Which of 11 crystals of three elements had a formation energy of −0.978 eV/atom, to within 0.080 eV/atom, was determined by calculating one candidate at a time with r2SCAN in the unnamed code. Earlier calculations had already given the mean nearest-neighbour distance of every candidate. These values were as follows.

| candidate | mean nearest-neighbour distance (Å) |
|---|---|
| TaVB4 (Pmma) | 1.941 |
| CdZnS2 (P-4m2) | 2.398 |
| SiGeSn (C2/m) | 2.472 |
| Ni2AgIr3 (P3m1) | 2.574 |
| RbGeI3 (cubic perovskite) | 3.191 |
| Ga3InO6 (R-3) | 1.954 |
| ScInN2 (Pmmn) | 2.252 |
| Ti2AlMo (P4/mmm) | 2.730 |
| VSiO2 (R-3m) | 1.842 |
| CuAg5Sn2 (Pm) | 2.877 |
| Si5GeSn2 (Cm) | 2.448 |

The choice of candidates followed earlier results for crystals of three elements, in which a larger mean nearest-neighbour distance mostly came with a higher formation energy.

The search started with CuAg5Sn2, for which the result was 0.055 eV/atom. This was too high, so a crystal with a smaller mean nearest-neighbour distance came next: CdZnS2, with 2.398 Å. It gave −0.893 eV/atom. The value lay above the target. ScInN2, with a smaller mean nearest-neighbour distance of 2.252 Å, was calculated next and gave −1.031 eV/atom. This was the crystal that had been looked for, and the search ended.